We have 13 crystals that contain germanium and want one whose Fermi velocity is 9.972 ×10⁵ m/s, give or take 0.200 ×10⁵ m/s. The Fermi velocity is calculated with VASP 6.6.1 at the MS2 level, one crystal at a time. From earlier calculations we already know the volume per atom of each candidate:

```
candidate              volume per atom (Å³)
Ni2SiGe (Pmm2)                        12.01
CoNiSiGe (P4mm)                       11.58
GeSn2 (fluorite)                      26.68
CoSiGe (half-Heusler)                 13.39
WGe2 (I4/mmm)                         14.85
SiGe (NiAs type)                      17.59
Pt2SiGe (P4mm)                        14.95
Hg2Ge (antifluorite)                  23.51
Pd2SiGe (P4mm)                        14.65
GePb (zinc blende)                    31.63
MoGe2 (I4/mmm)                        14.79
TaGe (rock salt)                      17.42
TiNbGeC (R3m)                         13.83
```

Among crystals that contain germanium, a larger volume per atom has mostly gone with a higher Fermi velocity in earlier results, and this helps us decide what to try next.

The first candidate is TiNbGeC. Its Fermi velocity comes out as 4.428 ×10⁵ m/s. That falls short of the target, so we choose a candidate with a larger volume per atom, namely GeSn2 at 26.68 Å³. The calculation gives 10.109 ×10⁵ m/s. This is within the tolerance, so this crystal is the one we were looking for.